We search 9 crystals that contain boron for one with a minimum direct gap of 4.531 eV (to within 0.100 eV), calculating candidates one by one with rVV10 in Quantum ESPRESSO 7.5. From earlier calculations, the candidates have the following values of mean nearest-neighbour distance.

| candidate | mean nearest-neighbour distance (Å) |
|---|---|
| AlB2N3 (Fmm2) | 1.52 |
| Al2B2AsN3 (Pmm2) | 1.70 |
| BP (Fmm2) | 1.86 |
| AlB2PN2 (Cm) | 1.61 |
| BN (Fmm2) | 1.46 |
| BP (P-6m2) | 1.86 |
| BN (P-6m2) | 1.45 |
| BP (R-3m) | 1.88 |
| BN (wurtzite) | 1.57 |

Among crystals that contain boron, a larger mean nearest-neighbour distance has mostly gone with a smaller minimum direct gap in earlier results. We use this to pick candidates. Our first calculation, for AlB2N3, yields 3.635 eV. Since the value falls short, we try BN (Fmm2), whose mean nearest-neighbour distance is smaller at 1.46 Å. It gives 4.528 eV. With this result the crystal meets the target of 4.531 eV, and we stop after two runs.